The aim is to determine the pressure at which the lattice parameter a of Al2GaInN4 (P-6m2) reaches 3.4547 Å to within 0.0020 Å. The question is addressed through calculations with r2SCAN in VASP. Runs were possible at 0, 2, 4, 6 and 8 GPa only, and the discussion below is confined to these settings.

A first run is made at 2 GPa, yielding 3.4466 Å. At 0 GPa, the calculation gives 3.4547 Å. This setting was selected because the preceding value was too low and because pressure usually shortens the lattice parameters. As this value is within the tolerance of the target, the search is concluded, having required two runs in total.